# Dependence of the mean nearest-neighbour distance of SiS2 (I-42d) on share of S replaced by Se

Calculations with PBEsol in VASP serve to find the share of S replaced by Se that brings the mean nearest-neighbour distance of SiS2 (I-42d) to 2.22 Å, to within 0.01 Å. Calculations are available only at 0, 25, 50, 75 and 100 %, so the answer must be chosen from these settings.

Starting at 0 % gives 2.14 Å. The opening run, at the outermost setting, returned a value that is too low. The remaining candidates all lie on one side of it, so 50 % follows, with a result of 2.19 Å. The last two points, joined by a straight line, meet the target at roughly 80 %. The closest available setting is 75 %, with a result of 2.22 Å. The result is within the tolerance, which ends the search after three runs.